A sequence of runs with PBE in CP2K 2026.2 is carried out to identify the biaxial strain in the (001) plane at which the in-plane stress of WMoO6 (Amm2) equals 2.09 GPa within 0.40 GPa. The settings considered here are restricted to -1.6, -0.8, +0.8 and +1.6 %.

Starting at -1.6 %, the calculation gives -4.24 GPa. It is known that more stretching needs more tensile stress. With the current value too low, the calculation was therefore repeated at -0.8 %, which yielded -2.15 GPa. From a straight line through the two most recent results, the target is expected at about +0.82 %. The run is made at +0.8 %, the nearest available setting, and gives 2.16 GPa. This lies within the tolerance, and the search was concluded after three runs.

The calculations are summarised below in the order of their execution.

| strain (%) | in-plane stress (GPa) |
|---|---|
| -1.6 | -4.24 |
| -0.8 | -2.15 |
| 0.8 | 2.16 |